Runs with PET-OMAD-S in UPET 0.3.1 determine at which strain along [100] under uniaxial stress the volume per atom of TiMo3Ge8 (Pm) equals 15.464 Å³, within 0.010 Å³. For this question, the workflow performs runs at -3, -2, -1 and 0 % and at no intermediate setting.

At 0 %, the first calculation yields 15.612 Å³. The value so far is too high. Since stretching a crystal usually gives it more volume, the search moves to −2 %, which gives 15.469 Å³. That is within the tolerance, which ends the search after two runs.